**Target longitudinal speed of sound among crystals that contain magnesium**

The question here is which of the 12 crystals that contain magnesium comes to a longitudinal speed of sound of 4.033 km/s, to within 0.200 km/s. Calculations are done one candidate at a time, with PET-MAD-S 1.6 in UPET 0.3.1. The candidates and their mean nearest-neighbour distances, as obtained in earlier calculations, are as follows:

```
candidate,mean nearest-neighbour distance (Å)
MgSe (wurtzite),2.58
Mg4TeS3 (Cm),2.50
MgSiN2 (P3m1),1.78
Mg3Sn (Cu3Au type),3.15
MgIn2SnAs4 (P1),2.61
MgHg5Se3S3 (P3m1),2.58
MgAuSb (half-Heusler),2.81
MgS (rock salt),2.60
MgHf3N4 (Pm-3m),2.24
MgPbTeSe (R3m),2.94
K2MgI4 (I4/mmm),3.07
Mg4CuAu3Sn4 (P-43m),2.72
```

The choice was guided by earlier results for crystals that contain magnesium: where the mean nearest-neighbour distance is larger, the longitudinal speed of sound is mostly lower. Starting with MgHf3N4, the calculated longitudinal speed of sound is 6.483 km/s. As the result exceeds the target, the next candidate has a larger mean nearest-neighbour distance. Mg4CuAu3Sn4 (2.72 Å) yields 3.859 km/s. That matches 4.033 km/s closely enough, so the search stops after two runs.